We used the unnamed code with PBEsol to work out which pressure gave ScInN2 (R-3m) a minimum direct gap of 2.791 eV, allowing 0.010 eV either way. Only the settings 0, 2, 4 and 6 GPa are admissible for the calculations.

We opened with a run at 0 GPa. It returned 2.553 eV. That first run, at the outermost setting, gave a value that was too low. Nothing lay past it, so we went the other way to 2 GPa, and the result was 2.635 eV.

Joining the last two results with a straight line pointed to about 5.8 GPa for the target. The run at 6 GPa, the nearest available setting, gave 2.790 eV. That met the target. At 6 GPa we had 2.790 eV, close enough to 2.791 eV, after three runs.